Finding the pressure that gives ScB2 (P6/mmm) the wanted mean nearest-neighbour distance

At which pressure does the mean nearest-neighbour distance of ScB2 (P6/mmm) reach 2.0301 Å, within 0.0020 Å? I answer this question with PET-MAD-S 1.6 calculations in UPET. For this question, I am limited to 0, 1.5, 3 and 6 GPa.

The first run, at 0 GPa, gives 2.0502 Å.

My result is too high at this point. Since pressure usually brings the atoms closer together, the next setting should be 3 GPa. It gives 2.0376 Å.

Fitting a straight line through the two latest runs, I estimate 4.8 GPa. At 6 GPa, the closest setting available, the value is 2.0258 Å.

No setting meets the tolerance. The target of 2.0301 Å lies between the results for 3 GPa and 6 GPa, which are neighbours, but neither is close enough. The closest is 6 GPa, with 2.0258 Å. A straight line between the two results reaches the target at about 4.9 GPa.

The following table gives all of these runs in the order in which I made them.

| pressure (GPa) | mean nearest-neighbour distance (Å) |
|---|---|
| 0 | 2.0502 |
| 3 | 2.0376 |
| 6 | 2.0258 |